The question addressed is at which biaxial strain in the (001) plane the density of LiGeBO4 (I-4) comes to 3.511 g/cm³, within 0.004 g/cm³. It is answered with PET-OMat-S calculations in UPET. No settings other than -0.8, 0, +0.8 and +1.6 % can be used for runs.

The search is started at 0 %, where 3.537 g/cm³ is obtained.

Because stretching a crystal usually lowers its density, and the value so far is too high, the search was moved to +0.8 %. A value of 3.509 g/cm³ was found.

This is within the tolerance, and the search ends after two runs.